The mean nearest-neighbour distance of AuSn8Sb (C222) should come to 2.9834 Å, within 0.0020 Å. The biaxial strain in the (100) plane that achieves this is sought with PBE in the unnamed plane-wave code. The available settings are 0, +1.5, +3 and +4.5 %, and nothing in between can be run.

Run one: 0 %, giving 2.9547 Å. The value so far is too low. Since stretching a crystal usually moves its atoms apart, the next setting is +1.5 %. It gives 2.9710 Å. From the last two runs, a linear estimate gives roughly +2.6 %. +3 % is the nearest setting on offer, and it yields 2.9834 Å. Close enough to 2.9834 Å. The search stops after three runs.

All runs described above are listed below in the order they were made.

| strain (%) | mean nearest-neighbour distance (Å) |
|---|---|
| 0 | 2.9547 |
| 1.5 | 2.9710 |
| 3 | 2.9834 |